The bulk modulus of 14 crystals that contain zinc is to be calculated with SevenNet-0 in SevenNet 0.13.0, one candidate at a time, until one meets 47.0 GPa within 5.0 GPa. The table below gives the mean nearest-neighbour distance of each candidate, taken from earlier calculations.

```
candidate	structure	mean nearest-neighbour distance (Å)
ZnBeS2	I-42d	2.1836
HfZnCu2S4	I-42m	2.3435
MgZnSe2	P3m1	2.5147
ZnAl4CuO8	F-43m	1.9382
Zn11Cd	Pmm2	2.7333
MgZn4Hg3S8	Pm	2.4156
ZnIn6GeN8	P3m1	2.0386
MgZnGa4O8	F-43m	2.0044
ZnPdPb2O6	R3	2.1135
ZnCdSn2O4	P4/mmm	2.4108
Zn2SiO4	Pbam	1.8722
EuZnAlP2	P2_1/m	2.5455
Mg6ZnSn	P4/mmm	3.0603
Zn4Te3Se	P-43m	2.5880
```

Earlier results for crystals that contain zinc show that those with a larger mean nearest-neighbour distance mostly have a lower bulk modulus, and this guided the choice of candidates.

We begin with ZnPdPb2O6, which gives 104.4 GPa.

The value exceeds the target, so the next candidate has a larger mean nearest-neighbour distance. This is MgZnSe2, with 2.5147 Å, and it gives 49.8 GPa.

This crystal therefore meets the target of 47.0 GPa, which completes the search after two runs.